Search over biaxial strain in the (001) plane for a target in-plane stress of Ti3Sn (Cu3Au type)

Target: in-plane stress of Ti3Sn (Cu3Au type) equal to -0.232 GPa (tolerance 0.040 GPa). Varied: biaxial strain in the (001) plane. Method: PBEsol, CP2K 2026.2. Runs exist for -1.6, -0.8, +0.8 and +1.6 % only. Other settings are not covered.

At +0.8 %, the first calculation yields 0.149 GPa. The current value is too high. Since more stretching needs more tensile stress, the next setting is -1.6 %, which gives -0.630 GPa.

From the last two points, a straight line predicts the target at about -0.37 %. Running at -0.8 %, the nearest available value, gives -0.256 GPa. This value meets the target within the tolerance, and the search is finished after three runs.